We want to find the pressure at which Ba2ZrTiO6 (Fm-3m) has a density of 6.643 g/cm³, allowing a tolerance of 0.030 g/cm³. The calculations use PBE in VASP. The calculations are restricted to the following settings: 0, 5, 10, 15 and 20 GPa.

At 5 GPa, the starting point, the result is 6.189 g/cm³.

With the value too low, the choice of the next setting follows from the fact that pressure raises the density. Accordingly, 15 GPa is tried next, and it yields 6.509 g/cm³.

A straight line through the last two runs reaches the target at about 19.2 GPa. The nearest available setting is 20 GPa, which gives 6.652 g/cm³.

This lies within the tolerance, which completes the search.

The table below lists all runs described above, in the order in which they were made.

```
pressure (GPa),density (g/cm³)
5,6.189
15,6.509
20,6.652
```